We wish to know the biaxial strain in the (110) plane at which the mean nearest-neighbour distance of Ni5Au3 (I4/mmm) comes to 2.6080 Å, give or take 0.0040 Å. Calculations with EAM, carried out in LAMMPS 22 Jul 2025, will settle the question. It should be borne in mind that the computations are limited to -3, -2, -1 and 0 %.

The opening run is made at 0 %, and it returns 2.6343 Å.

As the current value is too high and stretching a crystal usually moves its atoms apart, the search moves to -2 %. This gives 2.5817 Å.

From a linear estimate, about -1.0 % should hit the target. The closest available setting is -1 %, and its result is 2.6081 Å.

This meets the target of 2.6080 Å within the tolerance, and the search ends after three runs.